The task in this entry is to find, among 12 crystals of space group R3, one whose minimum direct gap is 3.6 eV within 0.1 eV. Each candidate is calculated separately with r2SCAN+rVV10 in VASP. The structures used here had been relaxed beforehand with PBEsol, not with the method of the calculations themselves. The table below gives the known mean atomic mass of all candidates.

```json
[
  {"candidate": "AlGaIn2Se6", "mean atomic mass (u)": 80},
  {"candidate": "ScIn3O6", "mean atomic mass (u)": 49},
  {"candidate": "GeSn6C5", "mean atomic mass (u)": 70},
  {"candidate": "Si6GeC5", "mean atomic mass (u)": 25},
  {"candidate": "Hf3Ge3N8", "mean atomic mass (u)": 62},
  {"candidate": "AlGaIn2S6", "mean atomic mass (u)": 52},
  {"candidate": "Ge3Sn3N8", "mean atomic mass (u)": 49},
  {"candidate": "AlGaIn2O6", "mean atomic mass (u)": 42},
  {"candidate": "Si3Ge3N8", "mean atomic mass (u)": 30},
  {"candidate": "Mg2TiGeO6", "mean atomic mass (u)": 27},
  {"candidate": "GaIn3O6", "mean atomic mass (u)": 51},
  {"candidate": "AlGaBi2O6", "mean atomic mass (u)": 61}
]
```

Earlier results for crystals of space group R3 show that those with a higher mean atomic mass mostly have a smaller minimum direct gap, and I use this to guide the choice. A first calculation, for GaIn3O6, gives a minimum direct gap of 2.1 eV. The value falls short of the target. Next comes Mg2TiGeO6, with a lower mean atomic mass of 27 u, and it gives 3.8 eV. A linear estimate from the last two results places the target near a mean atomic mass of 30 u. The closest remaining candidate is Si3Ge3N8 (30 u). It gives 3.6 eV. So this is the crystal the search was meant to find.